**Al5GaP6 (P31m): finding the right biaxial strain in the (0001) plane for a target volume per atom**

So for Al5GaP6 (P31m), we're looking for the biaxial strain in the (0001) plane where the volume per atom comes out at 20.95 Å³, within 0.05 Å³. The runs are PBEsol, done in GPAW. We can't pick any setting we like. We can run at -1.6, -0.8, 0, +0.8 and +1.6 %, and only there.

Start with 0 %. It comes out at 20.55 Å³.

So far the value is too low. We know that stretching a crystal usually gives it more volume. So the next setting is +1.6 %. It gives 21.04 Å³.

Now we've bracketed it. The answer is somewhere between 0 % and +1.6 %. Next run: +0.8 %. Result: 20.79 Å³.

Between +0.8 % and +1.6 % there is nothing else to try. The target 20.95 Å³ lies between them, yet both results miss the tolerance. We report +1.6 %, with 21.04 Å³, as the closest. A straight line between the two suggests +1.31 %.